This memo describes a search for the pressure at which ZnHgS2 (P6_3mc) has a lattice parameter a of 3.96 Å, within 0.01 Å. Each run is a calculation with Stillinger-Weber in LAMMPS 22 Jul 2025. Only the settings 0, 1.5, 3 and 4.5 GPa can be used for the calculations.

At 1.5 GPa, the first calculation gives 3.98 Å. So far the result is too high. It is known that pressure usually shortens the lattice parameters, and this points to 4.5 GPa as the next setting. That run gives 3.93 Å.

A straight line through the last two runs reaches the target at about 2.7 GPa. The nearest available setting is 3 GPa, which gives 3.95 Å. This is within the tolerance, so the search ends here after three runs.